Runs with r2SCAN in VASP 6.6.1 are used to find the biaxial strain in the (0001) plane at which K6ZnSe4 (P6_3mc) has an effective hole mass of 1.235 mₑ, to within 0.008 mₑ. Calculations are available only at the following settings: -0.75, 0, +0.75 and +1.5 %.

At 0 %, the first run yields 1.168 mₑ. The value is too low. As a single run gives no direction, a second is made at +0.75 %, giving 1.118 mₑ.

A linear estimate from the last two runs puts the target at about −1.01 %. The closest setting available is −0.75 %, and it gives 1.240 mₑ. This is within the tolerance, and the search ends after three runs.